We determine the strain along [1-100] under uniaxial stress at which Hf3Nb2N5 (R-3m) attains a mean nearest-neighbour distance of 2.2110 Å to within 0.0004 Å, using PBEsol in VASP. Only the settings -1, -0.5, 0, +0.5 and +1 % are admissible for the calculations.

At 0 %, the initial calculation yields 2.2185 Å.

The value obtained so far is too high. It is known that stretching a crystal usually moves its atoms apart, so the search moves to −0.5 % and obtains 2.2147 Å.

The last two results, joined by a straight line, meet the target at roughly −0.99 %. At −1 %, the nearest setting, the calculation yields 2.2109 Å.

No further adjustment is required, as this result meets the tolerance.